## Finding the share of Al replaced by Si that gives AlAs (wurtzite) a target lattice parameter c

Here I determine, with PBE calculations in GPAW, the share of Al replaced by Si at which AlAs (wurtzite) has a lattice parameter c of 6.6507 Å within 0.0006 Å. The available settings are 0, 4.17, 6.25 and 12.5 %, and I have no runs between them.

I start at 12.5 %, which gives 6.5900 Å.

The first run uses the setting at one end of the range and gives a value that is too low. Only settings on one side remain, so 4.17 % comes next. It gives 6.6505 Å. This falls within the tolerance, so I ended the search.